This entry searches 9 crystals that contain sulfur for one whose maximum zone-centre phonon frequency without LO shift is 428.98 cm⁻¹ to within 10.00 cm⁻¹. Candidates are calculated one after another with optB88-vdW, using VASP 6.6.1. For each candidate, the table gives the mean atomic mass, which is known in advance.

| candidate | mean atomic mass (u) |
|---|---|
| Pb3SeS2 (P-3m1) | 127.45 |
| SiS2 (Ibam) | 30.74 |
| Cu2S (Pn-3m) | 53.05 |
| NaLuS2 (R-3m) | 65.52 |
| SnS2 (Ibam) | 60.94 |
| MoS2 (R3m) | 53.36 |
| WS3 (ReO3 type) | 70.00 |
| SiS2 (CdI2 type) | 30.74 |
| MoS2 (P6_3/mmc) | 53.36 |

The choice is guided by earlier results for crystals that contain sulfur, in which the maximum zone-centre phonon frequency without LO shift mostly falls as the mean atomic mass rises.

The search opens with Pb3SeS2, for which the result is 229.23 cm⁻¹.

The value is too low, which points to a lower mean atomic mass. The next choice, WS3 at 70.00 u, yields 354.03 cm⁻¹.

As the result is too low, the search moves to a lower mean atomic mass and takes Cu2S (53.05 u), which comes out at 422.30 cm⁻¹.

With this the result falls inside the tolerance, which identifies the crystal that was looked for.